Among 10 films that contain silicon, the target is an ionisation energy of 7.72 eV to within 0.10 eV. Calculations use PBEsol in GPAW and treat one candidate at a time.

Values of band gap from earlier calculations are available for all candidates and are shown in the following table.

```
candidate	crystal structure	film	band gap (eV)
Si3GeO8(001)	Immm	9.1 Å	2.19
Si2GeC(11-20)	P6_3mc	6.9 Å	0.39
SiO2(110)	–	9 Å, O at the surface	3.49
MgSiN2(100)	Pna2_1	5.3 Å	2.41
Si4GeC3(010)	Cm	6.4 Å	0.62
Cd2SiSnP4(100)	I-4	11.5 Å	0.87
NbSi2BiO8(100)	I-4m2	6.8 Å	2.17
ZnSiBiAs(11-20)	R3m	4.2 Å	0.73
HfSiO4(110)	I4_1/amd	7.0 Å	4.28
Si4Cl(111)	–	13 Å, H-capped, Cl at the surface	0.73
```

Earlier results for films that contain silicon show that those with a larger band gap mostly have a higher ionisation energy. This guides the choice of candidates.

1. The search begins with HfSiO4(110), which gives 7.87 eV.
2. That is too high, so a crystal with a smaller band gap comes next: SiO2(110), with a band gap of 3.49 eV. It gives 7.73 eV.

The search therefore ends: this is the crystal sought.